## Selecting crystals that contain oxygen by their band gap

We looked for a band gap of 2.45 eV, within 0.20 eV, among 13 crystals that contain oxygen. One candidate at a time was calculated with r2SCAN in VASP 6.6.1. The candidates and their known mean atomic mass are listed below.

```
candidate           mean atomic mass (u)
K2NaTaNb2O9 (Pm)                   40.80
MgSiAs2O8 (Amm2)                   27.52
Li2LaAlO4 (C2/m)                   30.47
ZnAl4CdO8 (F-43m)                  29.55
ZrSn3O8 (I-42m)                    47.95
MgZn3Cd2O6 (P1)                    45.10
LuScO3 (R3)                        53.58
CsLuC2O6 (C2/c)                    42.79
AlBiO3 (I4/mcm)                    56.79
SrHfSi3O9 (P-6c2)                  35.31
GaCu2BiO4 (P-3m1)                  58.72
Ta2CuO6 (P4_2/mnm)                 57.94
ZrTiO4 (Pc)                        33.85
```

In earlier results for crystals that contain oxygen, crystals whose mean atomic mass is higher mostly have a smaller band gap. We rely on this trend when selecting candidates. The first calculation, for GaCu2BiO4, gave 0.99 eV. With the result below the target, we turned to ZrSn3O8, whose mean atomic mass of 47.95 u is lower. It yielded 2.53 eV. It is therefore the crystal that was looked for. The search required two runs.